# A search over the uniaxial strain along z for a wanted band gap of PbSe (rock salt)

We look for the uniaxial strain along z that brings the band gap of PbSe (rock salt) to 0.61 eV within 0.01 eV, calculating with r2SCAN in the unnamed code. The possible settings for a run are limited to -3, -2.5, -2, -1.5, -1, -0.5 and 0 %, so the answer has to be found among these values.

Starting at 0 %, the result is 0.67 eV. The value obtained at the extreme setting used first is too high. This leaves only the settings on one side to be examined, beginning with −1.5 %, for which the calculation gives 0.61 eV. The deviation from the target is now within the tolerance. The search therefore ends after two runs.